**Solution: choosing one of the point defects in crystals that contain nitrogen by its change in volume per atom**

Problem: which of 9 point defects in crystals that contain nitrogen has a change in volume per atom of 3.8 %, within 0.2 %? I calculate the change in volume per atom with PET-MAD-S 1.6 in UPET 0.3.1, one candidate at a time. Earlier calculations give the distance to the site's neighbours of each candidate, as listed below.

| candidate | crystal structure | defect | mean distance to neighbours (Å) |
|---|---|---|---|
| HfTiN2 | P-6m2 | Sn-doped, cell of 36 atoms | 2.2046 |
| Sc4InN5 | R-3m | 20% Si | 2.8303 |
| TaNb4N5 | P-6m2 | W-doped, cell of 40 atoms | 2.1951 |
| Sc4InN3 | P6_3/mmc | Zr-doped, cell of 48 atoms | 2.1778 |
| Ti2N | I4_1/amd | S-doped, cell of 30 atoms | 2.2628 |
| Ta3CN2 | R32 | Ti-doped, cell of 24 atoms | 2.2320 |
| Ta2Nb2P3N | C2 | 8.33% Si | 2.4786 |
| Zr2Hf2TiN5 | R3m | Pb-doped, cell of 40 atoms | 2.4342 |
| Hf8N5 | P-4m2 | P-doped, cell of 26 atoms | 2.4068 |

In earlier results for point defects in crystals that contain nitrogen, the change in volume per atom is mostly larger when the distance to the site's neighbours is larger. This tells me which candidate to try.

First I calculate Sc4InN5 with 20% Si: 13.6 %. The result is above the target. Next I try P-doped Hf8N5, whose distance to the site's neighbours is smaller (2.4068 Å), and obtain 3.8 %. This crystal is the answer, and I need no further candidates.